# Searching crystals of space group Cmm2 for a target maximum zone-centre phonon frequency without LO shift

Which of 11 crystals of space group Cmm2 has a maximum zone-centre phonon frequency without LO shift of 710.4 cm⁻¹, to within 20.0 cm⁻¹? The maximum zone-centre phonon frequency without LO shift is calculated for one candidate at a time, with SevenNet-0 in SevenNet. The following table gives the mean nearest-neighbour distance for each candidate, as found in earlier calculations.

| candidate | mean nearest-neighbour distance (Å) |
|---|---|
| ZrGeSn2O8 | 2.00 |
| Ta2NbVO8 | 2.01 |
| HfTi2MoO8 | 1.98 |
| Zr3NbGe2C2 | 2.23 |
| TaVIr2O8 | 1.98 |
| TiTaW2 | 2.71 |
| TiIr2RuO8 | 1.97 |
| CdHg3Te2S2 | 2.68 |
| Ga3InSb2As2 | 2.59 |
| HfSiSn2O8 | 1.93 |
| HfTi2Pb3O9 | 2.04 |

In earlier results for crystals of space group Cmm2, crystals with a larger mean nearest-neighbour distance have usually had a lower maximum zone-centre phonon frequency without LO shift. The search makes use of this trend.

The first candidate is CdHg3Te2S2, whose maximum zone-centre phonon frequency without LO shift comes out at 221.6 cm⁻¹. Too low. A smaller mean nearest-neighbour distance should help, so HfTi2Pb3O9 is next, with a mean nearest-neighbour distance of 2.04 Å. It gives 729.1 cm⁻¹. That is within the tolerance, so the search ends here after two runs.